This search asks which biaxial strain in the (001) plane gives CoNiRu2Si8 (C2/m) a density of 5.262 g/cm³, to within 0.007 g/cm³. Each step is a PBE calculation in CP2K. Each candidate setting must come from this list: -1, 0, +1 and +2 %.

A first calculation at 0 % yields 5.362 g/cm³.

The current value is too high. It is known that stretching a crystal usually lowers its density, so the search shifts to +1 % and finds 5.314 g/cm³.

Drawing a straight line through the two latest points puts the target near +2.1 %. At +2 %, the nearest setting we can use, the value is 5.262 g/cm³.

This result lies close enough to the target of 5.262 g/cm³, and the search ends after three runs.

Here are all the runs, in the order they were made.

| strain (%) | density (g/cm³) |
|---|---|
| 0 | 5.362 |
| 1 | 5.314 |
| 2 | 5.262 |